The question here is which of 10 crystals that contain lutetium has a basal-plane thermal expansion coefficient at 300 K of 11.96 ×10⁻⁶/K, within 0.40 ×10⁻⁶/K. The basal-plane thermal expansion coefficient at 300 K is calculated with PBEsol in VASP 6.6.1, one candidate at a time. From earlier calculations, the shear modulus of each candidate is already known. Here they are:

```
candidate	structure	shear modulus (GPa)
KLuS2	R-3m	32.33
LuTlSe2	R-3m	27.66
LuScP2O8	I-4m2	76.86
RbLuS2	R-3m	30.95
LuYP2O8	I-4m2	67.78
LuPO4	I4_1/amd	72.13
LuAg2	I4/mmm	38.13
LuTlTe2	R-3m	22.73
RbLuSe2	R-3m	25.64
LuB2	P6/mmm	183.70
```

The choice was guided by earlier results for crystals that contain lutetium, where those with a higher shear modulus mostly had a smaller basal-plane thermal expansion coefficient at 300 K.

I started with LuPO4, which gave 4.16 ×10⁻⁶/K. The value is too low, so the next choice was LuTlTe2, whose shear modulus is lower at 22.73 GPa. It came out at 14.22 ×10⁻⁶/K. A straight line through the last two results puts the target at a shear modulus of about 33.83 GPa. Of the candidates left, KLuS2 comes nearest, at 32.33 GPa, and it gave 11.96 ×10⁻⁶/K. Since that is close enough to 11.96 ×10⁻⁶/K, this crystal is the one the search was meant to find, and the search ends after three runs.